The question is this. At what biaxial strain in the (0001) plane does the band gap of ScGaIn2O6 (R3) reach 2.607 eV, within 0.020 eV? We answer it with r2SCAN calculations in GPAW. The calculations used structures already relaxed with a different method, PBE. Only a fixed set of settings is allowed: -2, -1, 0, +1 and +2 %.

The first run is at 0 %. It gives 2.729 eV. That is too high. One run cannot show which way to go, so we try a second setting, at +2 %. It gives 2.485 eV. From the last two runs, a linear estimate gives roughly +1.0 %. The closest setting we can use is +1 %. There the value is 2.615 eV. The result falls within the tolerance. No further runs are needed.

The following table gathers the runs just described. The order is that in which they were made.

| strain (%) | band gap (eV) |
|---|---|
| 0 | 2.729 |
| 2 | 2.485 |
| 1 | 2.615 |